The task is to find, among 11 films that contain antimony, a crystal whose ionisation energy is 4.36 eV. A deviation of 0.02 eV is allowed. The calculations use PBEsol in VASP 6.6.1, one crystal after another.

Start with what is known. Earlier calculations give the following mean nearest-neighbour distances for the candidates.

| candidate | crystal structure | film | mean nearest-neighbour distance (Å) |
|---|---|---|---|
| In3SbAsP(010) | Cm | 6.5 Å | 2.6056 |
| GaInSbP(11-20) | R3m | 8.5 Å | 2.4606 |
| GaSb(110) | zinc blende | 13.0 Å | 2.6381 |
| GaIn4Sb5(100) | Imm2 | 9.1 Å | 2.7482 |
| Ga3SbP2(11-20) | P3m1 | 6.0 Å | 2.3931 |
| Ga3SbAs2(010) | Imm2 | 12.3 Å | 2.4831 |
| IrSbTe(100) | Pca2_1 | 9.6 Å | 2.5755 |
| LaSbTe(100) | P4/nmm | 8.7 Å | 3.0394 |
| Al2GaSb3(010) | Imm2 | 13.0 Å | 2.6594 |
| Ga2In3SbAs4(100) | Imm2 | 6.4 Å | 2.5567 |
| Al2Ga2SbP2Cl3(100) | – | 10 Å, Sb at the surface | 2.3724 |

Among films that contain antimony, a larger mean nearest-neighbour distance mostly goes with a lower ionisation energy. This is known from earlier results, and it guides our choice. The search begins with Ga3SbP2(11-20), which gives 5.11 eV. The result lies above the target. So we turn to LaSbTe(100), which has a larger mean nearest-neighbour distance of 3.0394 Å. Its value is 4.36 eV. With 4.36 eV, LaSbTe(100) meets the target. The search is over after two runs.